Search among crystals that contain scandium for a specified shear modulus

To find which of 10 crystals that contain scandium reaches a shear modulus of 27.85 GPa (within 4.00 GPa), candidates were run one by one with PET-OMat-S in UPET 0.3.1. Earlier calculations give the volume per atom for every candidate, as listed below.

```
candidate            volume per atom (Å³)
ScZnAlSnN4 (Pm)                    13.206
Sc2AlInN4 (Cmmm)                   11.170
YScAlN3 (Cmmm)                     11.976
Sc5InN6 (R32)                      13.853
ScBi (rock salt)                   27.545
YSc3AlInN6 (Cm)                    11.936
Sc2TlBi3 (P-6m2)                   31.285
Sc3Al3Ga2Pt (P-62m)                17.916
Sc2AlN3 (Imm2)                     13.245
Sc3AlN4 (Cmmm)                     10.834
```

Within crystals that contain scandium, the volume per atom and the shear modulus have tended to move in opposite directions: those with a larger volume per atom mostly have a lower shear modulus. This informs the choice.

Run 1: Sc3Al3Ga2Pt, with 69.26 GPa.

With the result too high, the search moves to ScBi, whose volume per atom is 27.545 Å³, a larger value. It yields 25.99 GPa.

At 25.99 GPa, ScBi satisfies the target in two runs.